Out of 8 crystals that contain vanadium, I looked for one with an onset of strong absorption of 2.84 eV, within 0.07 eV. Each candidate was calculated in turn using PBEsol in VASP 6.6.1. The band gap of each candidate is already known from earlier calculations and is listed in the table below.

```
candidate,structure,band gap (eV)
VAuO3,R-3,0.437
VAgO3,R-3,1.301
CaNbVO6,Cm,2.605
VCuO3,R-3,0.645
LiVO3,R-3,2.578
V2MoO8,Cmm2,0.701
VTlF8,Amm2,1.555
Lu2NbVO8,C2,2.612
```

Previous results indicate that, for crystals that contain vanadium, those with a larger band gap tend to have a higher onset of strong absorption as well. I used this to select the candidates.

The search started with VCuO3, giving an onset of strong absorption of 0.86 eV.

Since the result is too low, I moved to Lu2NbVO8, whose band gap is larger at 2.612 eV, and this gives 3.14 eV.

The last two results give a linear estimate of about 2.353 eV for the band gap. Among those left, LiVO3 comes nearest at 2.578 eV, and its result is 2.82 eV.

This is within the tolerance, so this crystal is the one that was being looked for.